Finding the biaxial strain in the (001) plane that gives SnO2 (rutile) a set mean nearest-neighbour distance

Using AM05+SOC in VASP, we searched for the biaxial strain in the (001) plane giving a mean nearest-neighbour distance of 2.027 Å for SnO2 (rutile), to within 0.004 Å. The available runs covered -3, -2, -1 and 0 % and no other settings.

We started at 0 %, which gave 2.072 Å. The result so far was too high. It is known that stretching a crystal usually moves its atoms apart, so -2 % was chosen next and gave 2.034 Å. The last step went the right way but not far enough, so the next run was at -3 %. It gave 2.015 Å. The target of 2.027 Å fell between the results of two adjacent settings, -3 % and -2 %. Neither was within the tolerance, so the search found no setting. The closest result, 2.034 Å, came from -2 %. A linear estimate placed the target near -2.4 %.